Which of 10 crystals of space group Pm that contain oxygen has a longitudinal speed of sound of 5.828 km/s, give or take 0.100 km/s? To answer this, we calculate the longitudinal speed of sound of one candidate after another, using MACE-MPA-0 in MACE 0.3.16.

From earlier calculations we know the volume per atom of each candidate, and these values are collected in the table that follows.

```
candidate   volume per atom (Å³)
Rb2Y2S3O                  25.665
K2Y2S3O                   24.321
Ce2LuYO6                  14.410
Mg3CoO4                   12.166
MgBe3O4                    8.291
TaNb2SbO10                14.448
La2LuYO6                  15.074
Cs2Y2S3O                  27.298
TiCdH2O4                   9.991
InFeH2O4                   9.573
```

For crystals of space group Pm that contain oxygen, earlier results suggest that a larger volume per atom mostly goes with a lower longitudinal speed of sound. This trend helps us decide which candidate to try next. The calculation for K2Y2S3O, our first candidate, yields 4.921 km/s. The result lies below the target. Following the rule of thumb, we pick a crystal whose volume per atom is smaller, namely La2LuYO6 (15.074 Å³), and obtain 4.296 km/s. Contrary to the rule of thumb, La2LuYO6 takes us further from the target. Clearly the volume per atom does not decide everything, and the search goes on. Because the value is below the target, we look for a smaller volume per atom and take InFeH2O4 (9.573 Å³). Its result is 6.387 km/s. A straight line through the last two results puts the target at a volume per atom of about 11.044 Å³. Of the candidates left, TiCdH2O4 is closest, at 9.991 Å³. It gives 5.792 km/s. This is the crystal we wanted, found after four runs.